Determination of the share of Tl replaced by Sn at which Hf4Tl3 (P6/mmm) attains a target formation energy

The share of Tl replaced by Sn at which the formation energy of Hf4Tl3 (P6/mmm) reaches 0.00 eV/atom, within 0.01 eV/atom, was sought by calculations at the PBEsol level with VASP. The accessible settings are restricted to 0, 33.3, 66.7 and 100 %, and no runs are possible at any other value.

Initially, 100 % was used, and -0.13 eV/atom was obtained.

A value below the target was obtained in the first run, which used a setting at one end of the range. The search is therefore continued on the one remaining side, with 33.3 %. The result is 0.00 eV/atom. The target of 0.00 eV/atom is thus met within the tolerance, and the search is ended after two runs.